The target is a volume per atom of 11.387 Å³ for ZnGeN2 (P3m1). A deviation of up to 0.006 Å³ is acceptable. We change the strain along [11-20] under uniaxial stress and calculate with LDA in SIESTA. Only the following settings can be chosen for a run: 0, +0.8, +1.6 and +2.4 %.

At 0 %, the first calculation yields 11.305 Å³. The current value is too low. Here the physics helps, since stretching a crystal usually gives it more volume. The next setting is therefore +0.8 %. It gives 11.345 Å³.

Draw a straight line through the last two runs. It reaches the target at about +1.64 %. The nearest available setting is +1.6 %, which gives 11.383 Å³. This value lies within the tolerance. The search ends after three runs.